We used the unnamed code with r2SCAN to work out which pressure gave Sn (I4_1/amd) a volume per atom of 22.85 Å³, allowing 0.60 Å³ either way. Only the settings -2, -1, 0, 3, 7, 15, 30, 50, 75 and 100 GPa are admissible for the calculations.

At 0 GPa, the starting point, the calculation gave 27.63 Å³. Since pressure lowers the volume per atom, and our value was too high, we went to 3 GPa next. It came out at 26.26 Å³.

The linear estimate from the last two runs put the target at about 10.5 GPa, so we went to 7 GPa, the nearest available setting. That gave 24.94 Å³. A straight line through the last two runs reached the target at about 13.3 GPa. The nearest setting available was 15 GPa, and it gave 23.06 Å³. That was within the tolerance, so we stopped there.